**Search among crystals of space group Cm for a prescribed density**

The search covers 9 crystals of space group Cm, with the aim of finding a density of 3.941 g/cm³ (tolerance 0.100 g/cm³). Candidates were calculated one after another with PET-OMat-S in UPET.

For all candidates, the mean atomic mass is already known and is given in the following table.

| candidate | mean atomic mass (u) |
|---|---|
| In6Bi2Sb3P | 125 |
| Nb2B2SO7 | 29 |
| ScAl2GaN4 | 28 |
| AlGa2As2N | 55 |
| Sc4InB2N7 | 30 |
| Nb4VC2N3 | 49 |
| ZrNb2MoN4 | 54 |
| Zn2CdHgTe4 | 119 |
| Zn3Hg2Te3Se2 | 114 |

Within crystals of space group Cm, earlier results link a higher mean atomic mass to a higher density in most cases. The candidates were chosen on this basis.

1. The search starts with Nb2B2SO7, which gives 4.635 g/cm³.
2. The result is too high. The next candidate, ScAl2GaN4, has a lower mean atomic mass (28 u) and gives 3.919 g/cm³.

The result matches the target of 3.941 g/cm³ within the tolerance, so this is the crystal sought.